**Worked example: searching crystals of two elements for a given minimum direct gap**

The task is to find, among 10 crystals of two elements, a crystal whose minimum direct gap is 8.2 eV within 0.2 eV. Each candidate is computed in turn with PBEsol in GPAW 26.7.0. The crystal structures used here had previously been relaxed with rev-vdW-DF2. The mean atomic mass of each candidate is already known and listed below.

```
candidate,mean atomic mass (u)
MoSe2 (P6_3/mmc),85
BN (wurtzite),12
MoS2 (P6_3/mmc),53
GeTe (rock salt),100
PbSe (rock salt),143
ZnCl2 (R-3m),45
InI (Cmcm),121
BN (rock salt),12
MoO3 (Pnma),36
PbO (P4/nmm),112
```

Among crystals of two elements, earlier results show that the minimum direct gap is mostly smaller where the mean atomic mass is higher. This rule guides the search.

The first candidate is MoSe2, whose minimum direct gap comes out as 1.4 eV. As the value falls short of the target, the next candidate should have a lower mean atomic mass. This is BN (wurtzite), at 12 u, which gives 8.2 eV. Here we have found the crystal in question, and no further run is needed.